For W (bcc), we need the share of W replaced by Au at which its volume per atom comes to 16.98 Å³ within 0.10 Å³. We find it with PBE runs in GPAW. The available settings are 0, 25, 50, 75 and 100 %, and runs are limited to these.

A first run at 75 % returns 17.45 Å³. The value is above the target. With only one point, the direction is unclear, so we try 100 % and get 18.28 Å³. Next, a linear estimate: about 61 %. The nearest available setting is 50 %, and it gives 16.95 Å³. Since this falls within the tolerance, no further run is needed.